At which biaxial strain in the (0001) plane does the volume per atom of AlGaPN (P3m1) come to 14.3 Å³? The tolerance is 0.1 Å³. To answer this, I ran LDA calculations in CP2K. The set of possible settings is -2, -1, 0, +1 and +2 %, and no others can be run.

I started at 0 %. This gives 14.8 Å³. So far the result is too high. Since stretching a crystal usually gives it more volume, the next setting should be −2 %. The run with −2 % gives 14.3 Å³. This is within the tolerance. The search is complete.